This page records a search for the pressure that brings the change in volume per atom of GaAs (wurtzite) to -6.228 % (tolerance 0.300 %), using PBE in GPAW. I have 1.5, 3, 4.5 and 6 GPa to choose from when setting up runs, and nothing in between.

I started at 6 GPa, which gives -7.643 %. Since the starting setting was already an extreme one and the result was too low, I could only move in one direction. The next run, with 4.5 GPa, gives -6.025 %. This lies within the tolerance, which ends the search after two runs. An interpolation between the runs puts exactly -6.228 % at about 4.69 GPa.